I am looking for the biaxial strain in its plane at which the film height of AgBiP2Se6 (single layer) comes to 3.48 Å (within 0.01 Å), using PET-MAD-S 1.6 in UPET 0.3.1. My runs are restricted to -3, -1.5, 0, +1.5 and +3 %.

My first calculation was at 0 %. The result is 3.59 Å.

The value is too high so far. With only one point the direction is unknown, so next I calculated at +3 % and got 3.49 Å.

With that, the target of 3.48 Å is met within the tolerance, after two runs in total.